Which pressure gives Al2BN3 (P3m1) a density of 3.319 g/cm³, within 0.008 g/cm³? We address this with PBEsol calculations in ABINIT. Calculations are available only at 0, 3, 6, 9 and 12 GPa.

The first run, at 12 GPa, gives 3.436 g/cm³. The result to date is too high. The next step follows from the fact that pressure raises the density. Setting 6 GPa gives 3.358 g/cm³.

A linear estimate from the last two runs points to about 3.0 GPa. We run the closest available setting, 3 GPa. This yields 3.318 g/cm³. This agrees with the target within the tolerance, and the search ends.